Calculations with MACE-MPA-0 in MACE 0.3.16 are used to identify the share of Ti replaced by Sn that brings the lattice parameter c of BaTiO3 (R3m) to 7.074 Å, within 0.008 Å. Results can be obtained at 0, 25, 50, 75 and 100 %, and at no other settings.

The starting point is 50 %, which gives 7.144 Å.

The value exceeds the target, but one run gives no indication of the direction to take. A second run at 0 % gives 7.079 Å.

This agrees with the target within the tolerance, so no further calculation is required.